Calculations at the r2SCAN level in GPAW 26.7.0 were used to locate the biaxial strain in the (0001) plane at which WMoSe2S2 (P-6m2) attains a minimum direct gap of 0.575 eV, to within 0.030 eV. All calculations were carried out on structures that had been relaxed beforehand using PBE+D3(BJ). Runs can be carried out only at -3, -1.5, 0 and +1.5 %, with no intermediate settings.

Starting at 0 %, we obtain 0.740 eV. With the value above the target and only one point available, we added a run at -1.5 %, which yields 0.950 eV. A straight line through the last two runs reaches the target at about +1.2 %. The nearest available setting is +1.5 %, which gives 0.555 eV. Since this is within the tolerance, the search is complete after three runs.